Calculations with PBEsol in VASP were used to establish the biaxial strain in the (100) plane at which Lu2CoRhC2 (Pmmm) attained a strain normal to the plane of -0.52 %, with a tolerance of 0.05 %. The grid of settings comprised -1.5, -0.75, +0.75 and +1.5 % only.

The search began at -0.75 %, where the value was 0.28 %. The result was too high. It is known that a crystal that is stretched in a plane usually gets thinner across it. The search therefore moved to +0.75 %, and this run gave -0.26 %. A linear estimate from the last two runs placed the target near +1.47 %, so the next run was made at +1.5 %, the closest available setting. It gave -0.51 %. With -0.51 % at +1.5 %, the target was reached after three runs.